# Finding a crystal with a chosen surface energy among films with (11-20) faces

Which of 14 films with (11-20) faces has a surface energy of 1.670 J/m², within 0.050 J/m²? We calculate the surface energy with PET-OMat-S+D3(BJ) in UPET, one candidate after another.

The following table shows the mean nearest-neighbour distance of each candidate, taken from earlier calculations.

| candidate | crystal structure | film | mean nearest-neighbour distance (Å) |
|---|---|---|---|
| LiInTe2(11-20) | P3m1 | 6.9 Å | 2.710 |
| TiSiC2(11-20) | P6_3mc | 6.5 Å | 1.870 |
| Zn3CdS4(11-20) | P3m1 | 3.9 Å | 2.291 |
| ZnBeTeS(11-20) | R3m | 3.9 Å | 2.190 |
| AgBiS2(11-20) | R-3m | 6.2 Å | 2.457 |
| SrSb2O6(11-20) | P-31m | 10.7 Å | 2.032 |
| Zn2CdSeS2(11-20) | P3m1 | 7.9 Å | 2.357 |
| Na2PdC2(11-20) | P-3m1 | 8.9 Å | 1.904 |
| MgSiN2(11-20) | P3m1 | 4.6 Å | 1.771 |
| CdHgSeS(11-20) | R3m | 8.5 Å | 2.529 |
| Zn2TeSe(11-20) | R3m | 4.1 Å | 2.450 |
| Al2PN(11-20) | R3m | 3.4 Å | 1.932 |
| GaAlSb2(11-20) | R3m | 8.8 Å | 2.661 |
| Ga3SbAs2(11-20) | P3m1 | 6.3 Å | 2.497 |

Earlier results establish a rule that holds for films with (11-20) faces: as the mean nearest-neighbour distance rises, the surface energy mostly falls. This rule steers the search. The first candidate is Na2PdC2(11-20), and its surface energy comes out as 0.630 J/m². To bring the result up, we take a crystal with a smaller mean nearest-neighbour distance, namely MgSiN2(11-20) at 1.771 Å. Its result is 1.639 J/m². This crystal meets the target of 1.670 J/m², and the search stops.